One candidate at a time, the maximum zone-centre phonon frequency without LO shift is calculated with PBEsol+D3(BJ)-ATM in the unnamed plane-wave code until one of 8 crystals of two elements gives 598.0 cm⁻¹ within 10.0 cm⁻¹.

Listed below, the mean atomic mass of every candidate, known beforehand.

```
candidate,structure,mean atomic mass (u)
MgF2,rutile,20.77
HgSe,zinc blende,139.78
BeS,zinc blende,20.54
MgBr2,rutile,61.37
AlCu,WC type,45.26
MgH2,rutile,8.77
MgS,rock salt,28.18
MgCl2,rutile,31.74
```

Among crystals of two elements, those with a higher mean atomic mass have mostly had a lower maximum zone-centre phonon frequency without LO shift in earlier results. The choice follows this trend. For MgH2, calculated first, the result is 1515.7 cm⁻¹. Since the value is above the target, MgBr2 follows, with its higher mean atomic mass of 61.37 u. It gives 284.8 cm⁻¹. The last two results, joined by a straight line, place the target near a mean atomic mass of 47.99 u. Of the remaining candidates, AlCu (45.26 u) is closest. Result 333.4 cm⁻¹. Being below the target, this result points to a crystal with a lower mean atomic mass. BeS, whose mean atomic mass is 20.54 u, gives 595.8 cm⁻¹. This crystal is the one sought. Search complete.